For NbAl4Mo (F222), we look for the pressure that gives a lattice parameter b of 8.294 Å within 0.020 Å. The lattice parameter b is calculated with PBE, using VASP. Only the following settings can be used in a run: 0, 5, 10 and 15 GPa.

Starting at 10 GPa, the calculation gives 8.183 Å. At this point the result is too low. It is known that pressure usually shortens the lattice parameters. Applying this, the next setting is 0 GPa, and the run gives 8.429 Å. The linear estimate from the last two runs is about 5.5 GPa. At 5 GPa, the nearest available setting, the result is 8.296 Å. This result is within the tolerance, and the search ends after three runs.